Finding the biaxial strain in the (0001) plane that gives TiSe (NiAs type) a chosen mean nearest-neighbour distance

We want to find the biaxial strain in the (0001) plane at which TiSe (NiAs type) has a mean nearest-neighbour distance of 2.563 Å, with a tolerance of 0.002 Å. To do this, we run PBEsol calculations in the unnamed code at several settings. The available settings are -2.4, -1.2, 0, +1.2 and +2.4 %. Any answer therefore has to be one of these values.

Our first calculation is at 0 %. The result is 2.571 Å.

The result so far is too high. Since stretching a crystal usually moves its atoms apart, the next setting should lie on the side that corrects this, so we ran -2.4 %, which gave 2.555 Å.

A linear estimate from the last two runs puts the target at roughly -1.2 %. The nearest setting available is -1.2 %, and the run there yields 2.563 Å.

This result meets the target within the tolerance, so we stopped the search at this point.

All runs mentioned so far appear below, listed in the order they were made.

| strain (%) | mean nearest-neighbour distance (Å) |
|---|---|
| 0 | 2.571 |
| -2.4 | 2.555 |
| -1.2 | 2.563 |